In this exercise we look among 11 crystals of three elements for one with a shear modulus of 14.18 GPa, within 3.00 GPa. The shear modulus is calculated for one candidate at a time with SevenNet-0+D3(BJ) in SevenNet.

The following table shows the mean nearest-neighbour distance for each candidate, as obtained in earlier calculations.

```
candidate         mean nearest-neighbour distance (Å)
In3Se2S (Cm)                                   2.5944
MgZnF4 (P-42_1m)                               2.0084
Zr3PbO8 (Cmmm)                                 2.1248
KTaO3 (Cmmm)                                   2.1461
MgTiO3 (R3c)                                   1.8972
MgSiO3 (C2/m)                                  1.7037
GaCuS2 (Amm2)                                  2.2695
BaSeS (Cc)                                     2.5958
Al2AsP (R3m)                                   2.3792
ZrHfI8 (P2)                                    2.7857
Zn5SeS4 (Imm2)                                 2.3417
```

We can guide the search with a trend seen in earlier results for crystals of three elements: where the mean nearest-neighbour distance is larger, the shear modulus is mostly lower. The calculation for MgSiO3, our first candidate, yields 81.97 GPa. The result lies above the target. Following the rule of thumb, we pick a crystal whose mean nearest-neighbour distance is larger, namely BaSeS (2.5958 Å), and obtain 6.93 GPa. A straight line through the last two results puts the target at a mean nearest-neighbour distance of about 2.5096 Å. Nearest remaining: In3Se2S (2.5944 Å), which gives 13.27 GPa. This matches the target of 14.18 GPa, so the search stops after three runs.